## Searching crystals of space group P4/mmm for a chosen formation energy

Among 10 crystals of space group P4/mmm, we look for one with a formation energy of -0.464 eV/atom, within 0.100 eV/atom. The formation energy is calculated with r2SCAN using the unnamed code, for one candidate after another. Each candidate's volume per atom has been calculated before, and the values are summarised below.

```
candidate  volume per atom (Å³)
Ba2NbGaO6                  13.3
K2TaNbO6                   12.7
BaTi2PbS6                  22.0
SrSc2TiO6                  12.5
SrSc2HfO6                  12.5
TaAu                       17.3
ThPb                       30.1
SrSc2ZrO6                  12.6
TaRh                       15.6
TaIr                       15.8
```

In earlier results for crystals of space group P4/mmm, the volume per atom and the formation energy have mostly risen together, so that a larger volume per atom usually means a higher formation energy. We follow this pattern when choosing the next candidate. We begin with K2TaNbO6. Its formation energy comes out as -2.847 eV/atom. Below the target: a larger volume per atom is needed, and BaTi2PbS6, at 22.0 Å³, gives -1.442 eV/atom. A straight line through the last two results puts the target at a volume per atom of about 28.5 Å³. Of the remaining candidates, ThPb comes nearest, with 30.1 Å³, and gives -0.403 eV/atom. This crystal therefore meets the target, and the search stops after three runs.